## A search for transverse speed of sound among crystals of four elements

Which of 13 crystals of four elements has a transverse speed of sound of 2.833 km/s, within 0.060 km/s? The transverse speed of sound is calculated with HISS in the unnamed plane-wave code, one candidate at a time.

Each candidate's mean atomic mass is already available. Here they are.

| candidate | mean atomic mass (u) |
|---|---|
| GdYSc2O6 (Pmn2_1) | 43.2 |
| Mg2GaAgTe4 (I-42m) | 92.1 |
| Al3BAs2P2 (Fmm2) | 37.9 |
| ZrTa2SiC4 (P3m1) | 66.2 |
| LuScV2O8 (I-4m2) | 37.5 |
| SiGeSn2O8 (I-4m2) | 38.8 |
| AlB3As2P2 (Fmm2) | 33.9 |
| HfTa2SiC4 (P3m1) | 77.1 |
| Nb3V3CoRh (R3) | 74.2 |
| HfMnIrGe (F-43m) | 124.6 |
| ZrMnIrGe (F-43m) | 102.8 |
| Li2Al2SeS3 (C2) | 30.4 |
| HfVSn2O8 (Immm) | 49.6 |

Previous results for crystals of four elements point to a simple pattern. Where the mean atomic mass is higher, the transverse speed of sound is mostly lower, and the search follows that. Candidate one is SiGeSn2O8, and it gives 3.923 km/s. The result is above the target. Moving to a higher mean atomic mass, we try HfTa2SiC4 (77.1 u), which gives 2.825 km/s. That is a match, which ends the search after two runs.